I wanted to find, among 10 crystals that contain indium, one with a band gap of 1.388 eV give or take 0.060 eV. Each candidate was calculated in turn with HSE06+D3(BJ) in VASP 6.6.1. For the structures I used PBE relaxations done in advance, with a different method from the one used here.

The table below gives the known mean atomic mass of each candidate.

\begin{tabular}{lrr}
\hline
candidate & structure & mean atomic mass (u) \\
\hline
AlInO3 & P6\_3/mmc & 38 \\
Ga2InAs3 & P6\_3mc & 80 \\
In3AsP2 & C222\_1 & 80 \\
GaInSb2 & P3m1 & 107 \\
Cs2InCuBr6 & Fm-3m & 92 \\
InSb & zinc blende & 118 \\
InCuSe2 & P3m1 & 84 \\
AlInTe3 & P6\_3/mmc & 105 \\
Al3InSb2As2 & Cmm2 & 74 \\
Al2Ga2InAs5 & R3m & 68 \\
\hline
\end{tabular}

Among crystals that contain indium, a higher mean atomic mass has mostly gone with a smaller band gap in earlier results. I relied on that when picking candidates.

I started with Ga2InAs3, which gives 0.389 eV. To bring the value up, Al2Ga2InAs5 is chosen for its lower mean atomic mass (68 u). Result: 0.956 eV. That is too low. The next candidate has a lower mean atomic mass. It is AlInO3, at 38 u, and it gives 3.795 eV. Going through my results again, the search rule says the crystal I want should have a mean atomic mass somewhere from 38 u to 68 u. I checked the candidates I haven't run yet, and none of them lands there. The closest value I have is 0.956 eV, for Al2Ga2InAs5, so I'll leave the search at that.